The goal is the strain along [100] under uniaxial stress at which KHF2 (I4/mcm) has a volume per atom of 12.121 Å³, to within 0.004 Å³. Runs use LDA in SIESTA. Runs are only possible at the settings -0.75, 0, +0.75 and +1.5 %.

At 0 %, the calculation gives 12.064 Å³. The current result is too low, and stretching a crystal usually gives it more volume. The search therefore moves to +1.5 % and obtains 12.122 Å³.

With this result inside the tolerance, the search is complete. The runs suggest, by interpolation, that exactly 12.121 Å³ lies at about +1.474 %.